At which share of Si replaced by C does the lattice parameter a of Si3Ge5 (P-43m) reach 4.95 Å, within 0.04 Å? This is answered here by calculations with GFN1-xTB in tblite 0.8.0. For reference, the available settings are 0, 33.3, 66.7 and 100 %, and no others.

The first run, at 66.7 %, gives 5.25 Å.
The value is above the target, and a single run cannot tell the direction, so we try 100 % next. The result is 4.97 Å.
The result meets the target within the tolerance, which ends the search after two runs.